Here's the question. At what pressure does the density of ZnSnSb2 (I-42d) reach 6.15 g/cm³, within 0.02 g/cm³? We answer it with PBEsol calculations in VASP 6.6.1. The choices are 0, 1, 2 and 4 GPa. Those are the only settings we can run.

First run: 0 GPa. Result: 5.71 g/cm³.

The last value was too low. We know pressure raises the density. That tells us the side to search. 2 GPa is next, and it gives 5.94 g/cm³.

A linear estimate from the last two runs says about 3.8 GPa. Closest available is 4 GPa. It gives 6.14 g/cm³.

That is inside the tolerance. We end the search after three runs.